This search looks for a Young's modulus of 56.92 GPa, within 7.00 GPa, among 11 crystals that contain calcium, calculating one candidate at a time with PBEsol in VASP 6.6.1. The mean nearest-neighbour distance of every candidate is known from earlier calculations:

```
candidate	mean nearest-neighbour distance (Å)
Ca4Se3S (Pm-3m)	2.910
SrCaO2 (P-3m1)	2.472
CaScGeH (P-6m2)	2.366
Sr2CaBi2 (P-3m1)	3.331
CaTaNO2 (P4/mmm)	2.153
SrCaO2 (R-3m)	2.456
BaCaZr2O6 (Fm-3m)	2.246
Ca3SnTe4 (Pm-3m)	3.157
CaPt2 (cubic Laves)	2.843
CaCd2SbP (P3m1)	2.783
BaSrCa2Sb2O (Imm2)	2.777
```

The choice draws on earlier results for crystals that contain calcium: there, a larger mean nearest-neighbour distance usually comes with a lower Young's modulus.

First calculated is CaTaNO2: 306.97 GPa. A larger mean nearest-neighbour distance should lower the result, so Ca3SnTe4 (3.157 Å) follows and gives 60.32 GPa. This crystal fits the target, and no further candidates are needed.